## Picking one of the crystals that contain zinc by its band gap

The search covers 16 crystals that contain zinc, looking for a band gap of 0.75 eV within 0.10 eV. I calculated the band gap for one candidate at a time, with PBE in Quantum ESPRESSO. Before these calculations, the structures were relaxed with PBEsol, which is a different method from the one used for the values here.

The table below gives the mean atomic mass of each candidate, which was known in advance.

```
candidate	structure	mean atomic mass (u)
ZnCd2Se3	P3m1	87.85
Zn2Sn2SeS3	P3m1	67.92
ZnHgTeSe	P3m1	118.14
Mg5ZnS6	P31m	31.61
Zr3HfZn4O12	R3	45.28
Ca2ZnN2	I4/mmm	34.71
Zn4TeSe3	P3m1	78.25
Mg4ZnCdO6	P-3m1	30.92
ZnNiCuAu	F-43m	96.15
ZnAg3	Cu3Au type	97.25
Zn2NiO3	Imm2	39.57
Zn2SeS	P6_3mc	60.45
TiZn2Pd	P4/mmm	71.26
K4ZnCd3O6	P1	46.79
MgZn3Hg2Se6	Cc	91.29
ZnCd4Te3Se2	Imm2	105.58
```

A helpful pattern from earlier work on crystals that contain zinc is that those with a higher mean atomic mass mostly have a smaller band gap. We can use that to decide which candidate to try.

The first candidate is Mg5ZnS6, and its band gap comes out at 3.25 eV. The value is too high. Going to a higher mean atomic mass leads to MgZn3Hg2Se6 at 91.29 u, which gives 0.57 eV. A linear estimate from the last two runs gives a mean atomic mass of roughly 87.28 u. The nearest crystal still available is ZnCd2Se3 (87.85 u), with a result of 0.64 eV. The result is below the target. I therefore moved to a crystal with a lower mean atomic mass, namely Zn4TeSe3 (78.25 u), which gives 0.60 eV. Against expectation, the result for Zn4TeSe3 is further from the target. The mean atomic mass is evidently not the whole story, so the search continues. Since the value falls short, the next candidate is TiZn2Pd, whose mean atomic mass of 71.26 u is lower. The result is 0.00 eV. The result for TiZn2Pd moved away from the target, against the rule of thumb, so the mean atomic mass is not all that counts. The search goes on. Since the value falls short, the next candidate is K4ZnCd3O6, whose mean atomic mass of 46.79 u is lower. The result is 0.84 eV. That is close enough to 0.75 eV, so the search stops with this crystal.